# Locating a wanted substitution energy among phosphorus-doped crystals

The substitution energy of 11 phosphorus-doped crystals is calculated one by one with PBE in the unnamed code until one comes within 0.200 eV of -1.628 eV. Earlier calculations give the following change in volume per atom for each of the candidates.

| candidate | crystal structure | defect | change in volume (%) |
|---|---|---|---|
| FeReAs | P-62m | P-doped, cell of 27 atoms | -1.052 |
| HfTa2C3 | Immm | P-doped, cell of 30 atoms | 2.985 |
| CdCu2SnS4 | I-42m | P-doped, cell of 32 atoms | -0.003 |
| Zr4HfC2N3 | Cm | P-doped, cell of 30 atoms | 2.877 |
| ScAlO3 | R32 | P-doped, cell of 40 atoms | 5.199 |
| MoSi3C4 | Cm | P-doped, cell of 32 atoms | -0.445 |
| SiGe3 | P2/m | P-doped, cell of 32 atoms | -0.466 |
| RbNaH2O2 | Pm | P-doped, +1% biaxial strain in the (001) plane, cell of 36 atoms | 4.523 |
| Zn6SeS5 | Cm | P-doped, cell of 24 atoms | 0.137 |
| Mg3Cd3Se5S | P3m1 | P-doped, cell of 48 atoms | -0.619 |
| Si2GeC | Pmm2 | P-doped, cell of 32 atoms | -0.188 |

The search is guided by earlier results for phosphorus-doped crystals, in which those with a larger change in volume per atom mostly also have a higher substitution energy.

The first candidate is P-doped SiGe3, and its substitution energy comes out as 0.285 eV. With the value too high, a candidate with a smaller change in volume per atom follows. P-doped FeReAs, whose change in volume per atom is -1.052 %, gives -1.558 eV. With this, the search has found the crystal it was looking for after two runs.